Searching crystals of space group P4/mmm that contain ruthenium for a target maximum zone-centre phonon frequency without LO shift

Among 12 crystals of space group P4/mmm that contain ruthenium, we look for one with a maximum zone-centre phonon frequency without LO shift of 220 cm⁻¹ within 5 cm⁻¹. PET-OMAD-S calculations in UPET handle one candidate after the other.

Below, we list the mean atomic mass that is already known for each candidate.

```
candidate   mean atomic mass (u)
TiNbRu6                       93
Ti2RuMo                       73
NbAl2Ru3                      75
Ti2AlRu                       56
NbAlRu2                       81
TiNbAl2Ru4                    75
Ti2NbRu3                      82
CuRu                          82
TiTa4Ru5                     128
TiNb2Ru3                      89
TaNbRu6                      110
Be2PtRu                       79
```

Earlier results for crystals of space group P4/mmm that contain ruthenium show that those with a higher mean atomic mass mostly have a lower maximum zone-centre phonon frequency without LO shift. This guides the choice among the candidates.

Ti2AlRu comes first and gives a maximum zone-centre phonon frequency without LO shift of 328 cm⁻¹. Too high, so we choose Ti2NbRu3, whose mean atomic mass is higher at 82 u. Its result is 338 cm⁻¹. The result for Ti2NbRu3 moves away from the target, against the rule of thumb, so the mean atomic mass is not all that counts. To bring the value down, the next candidate is TaNbRu6, with a higher mean atomic mass of 110 u. It gives 217 cm⁻¹. This crystal reaches the target of 220 cm⁻¹ within the tolerance, and the search stops.